### Searching crystals that contain aluminium for a target band gap

This search goes through 12 crystals that contain aluminium looking for a band gap of 1.78 eV, within 0.10 eV. We run WC in SIESTA 5.4.2 on one candidate at a time.

Here is the mean atomic mass of each candidate, which we already know:

```
candidate                  mean atomic mass (u)
Zn2AlInO5 (P6_3/mmc)                      39.17
LiAl2Pd (Heusler)                         41.83
MgZn2Al3Sb3Te3 (Cm)                       82.01
Al3InSb4 (P-43m)                          85.35
Al2SiGeO7 (Cm)                            24.24
Al2Pt (antifluorite)                      83.01
AlFe3C (Pm-3m)                            41.31
GaAl3N4 (P-43m)                           25.84
AlN (zinc blende)                         20.49
LaAlO3 (cubic perovskite)                 42.78
Al4CdPt (R-3m)                            69.24
ScAlGa2O6 (R3)                            30.74
```

Previous calculations on crystals that contain aluminium show a pattern: where the mean atomic mass is higher, the band gap is mostly smaller. This steers our choice. The first candidate is AlN, and it gives 3.20 eV. To bring the value down to the target, we chose a crystal with a higher mean atomic mass, namely LiAl2Pd at 41.83 u. The result is 0.00 eV. Going by a linear estimate from the last two results, the target lies at a mean atomic mass of about 29.96 u. The best match left is ScAlGa2O6 at 30.74 u, giving 3.89 eV. Drawing a straight line through the two latest results, the target should sit at a mean atomic mass of roughly 36.76 u. Among those left, Zn2AlInO5 is nearest at 39.17 u. Its result is 1.71 eV. This is the one we were looking for, found after four runs.